Using PBEsol in GPAW, I searched for the biaxial strain in the (110) plane at which Fe (bcc) has a mean nearest-neighbour distance of 2.4193 Å, within 0.0007 Å. As for the grid, it covers 0, +1, +2 and +3 % and nothing in between, since no other settings could be run.

A first run at 0 % yields 2.4244 Å. With the first run at the end of the range already too high, the search could only move one way. Running +2 % gave 2.4171 Å.

Based on a straight line through the previous two runs, about +1.4 % should do it. Running at +1 %, the nearest option, gives 2.4208 Å. Since +1 % and +2 % are adjacent settings and their results straddle 2.4193 Å without either landing within tolerance, there is nothing more to try. The nearest is +1 %, giving 2.4208 Å. Drawing a straight line between the two gives about +1.4 %.